Calculations with HSE06 in VASP are used to find the biaxial strain in the (100) plane at which Ge (P4_32_12) has a median optical transition energy of 2.765 eV, within 0.010 eV. No settings other than -1.5, 0, +1.5 and +3 % can be used for runs.

The first run, at 0 %, gives 2.959 eV. This is too high, and one run does not show which way to go, so a second run is made at +3 %. It gives 2.760 eV. The result is close enough to 2.765 eV, so the search is ended. In total, two runs were made.